**Control of the isotopically pure lattice thermal conductivity at 300 K of K2SiF6 (Fm-3m) by way of the pressure**

For K2SiF6 (Fm-3m), the isotopically pure lattice thermal conductivity at 300 K is to be brought to 5.28 W/(m K), within 0.20 W/(m K), by varying the pressure. Calculations with PBEsol in Quantum ESPRESSO 7.5 supply the values. Only the settings 3, 6, 9 and 12 GPa can be computed.

Run one is made at 9 GPa and gives 4.28 W/(m K). This is too low, and one run does not show which direction to take. A second run at 3 GPa gives 2.12 W/(m K). A straight line through the last two runs reaches the target at about 11.8 GPa. The nearest available setting is 12 GPa, which gives 5.42 W/(m K). The result of 5.42 W/(m K) at 12 GPa lies within the tolerance. The search ends after three runs.